### Determination of the thickness of a film with (10-10) faces that sets the minimum direct gap of CdS (wurtzite)

Calculations with PBE+D3 in GPAW determine which thickness of a film with (10-10) faces brings the minimum direct gap of CdS (wurtzite) to 1.44 eV, within 0.02 eV. All calculations start from structures relaxed earlier with PBE. Runs are possible only at the following settings: 7.3, 10.9, 14.5 and 18.2 Å.

Run 1 is made at 14.5 Å. Result: 1.33 eV. The result falls short of the target, and one run gives no direction. The second run, at 7.3 Å, yields 1.59 eV. The target lies between the results at 7.3 Å and 14.5 Å, so the next run is at 10.9 Å, between them. It gives 1.43 eV. The value is within the tolerance. The search ends.